Biaxial strain in the (100) plane and the maximum zone-centre phonon frequency without LO shift of WMo (Cmmm)

Target: a maximum zone-centre phonon frequency without LO shift of 228 cm⁻¹ within 2 cm⁻¹ for WMo (Cmmm). Variable: biaxial strain in the (100) plane. Calculations: PBEsol, VASP 6.6.1. Restriction: the setting is limited to -2, -1, 0, +1 and +2 %.

At -1 %, the first run gives 264 cm⁻¹.

The result exceeds the target. To find the direction, a second run is made at +1 %, giving 240 cm⁻¹.

Estimate (straight line, last two runs): +2.0 %. Available setting closest to it: +2 %, with 227 cm⁻¹.

The result lies within the tolerance around the target 228 cm⁻¹. The search stops after three runs.